The biaxial strain in the (100) plane that gives Hf4Se7S (Cm) a chosen minimum direct gap

Runs with LAK in VASP determine the biaxial strain in the (100) plane at which Hf4Se7S (Cm) has a minimum direct gap of 0.45 eV, within 0.03 eV. The crystal structures come from an earlier relaxation with a different method, PBE+D3(BJ). Runs are possible at -2.4, -1.2, 0, +1.2 and +2.4 % only.

Starting at 0 %, the calculation gives 0.89 eV. That exceeds the target. To learn which way to go, a second run at -1.2 % follows and returns 0.69 eV. A straight line through the two latest results meets the target near -2.6 %. The closest available setting is -2.4 %, which gives 0.46 eV. This meets the target of 0.45 eV within the tolerance, so no further run follows.